For Sr2TiNbO6 (P4/mmm), the question is at which strain along [001] under uniaxial stress the volume per atom reaches 12.36 Å³, within 0.02 Å³. Calculations with PBEsol in VASP 6.6.1 answer it one run at a time. The calculations can only be carried out at a fixed set of settings, namely -2.4, -1.2, 0, +1.2 and +2.4 %.

Starting at 0 %, the calculation returns 12.43 Å³. With the current result too high, physics offers a clear hint: stretching a crystal usually gives it more volume. Following that hint, the search moves to -2.4 %, which gives 12.26 Å³. Following a straight line through the latest two runs leads to roughly -1.0 %. At -1.2 %, the closest setting, the value is 12.35 Å³. The target of 12.36 Å³ has now been reached closely enough, and the search finishes after three runs.